# Searching crystals that contain vanadium for a target minimum direct gap

Out of 11 crystals that contain vanadium, we want one whose minimum direct gap comes to 2.02 eV, with a tolerance of 0.08 eV. The minimum direct gap is computed with PBEsol in ABINIT 10.8.3, one candidate after another. From earlier calculations we already know the formation energy of every candidate. The values are collected here:

```
candidate,structure,formation energy (eV/atom)
YVO4,I4_1/a,-3.09
TaVO5,I4mm,-2.45
VAlO4,I4_1/a,-2.49
VAlC2,P6_3mc,0.19
VInO4,P-42_1m,-1.89
LiVF3,R-3,-2.62
VAlO4,P-42_1m,-2.53
Y2VInO7,Cm,-2.79
Li4VInO6,Cm,-2.09
Li4YVO6,C2,-2.50
VAlS4,I-4,-0.73
```

We can use a trend from earlier results here. For crystals that contain vanadium, those with a higher formation energy mostly have a smaller minimum direct gap.

For VInO4, the first crystal we try, the result is 1.10 eV. Too low. We pick Y2VInO7, whose formation energy is lower at -2.79 eV/atom, and obtain 3.24 eV. Drawing a straight line through the last two points, we expect the target near a formation energy of -2.28 eV/atom. We pick TaVO5 (-2.45 eV/atom), the nearest remaining, and get 0.16 eV. From a straight line through the last two results, the target should sit at a formation energy of about -2.66 eV/atom. LiVF3, with -2.62 eV/atom, is the nearest remaining candidate and gives 2.05 eV. Its value is close enough to 2.02 eV, which makes it the crystal we wanted. The search took four runs.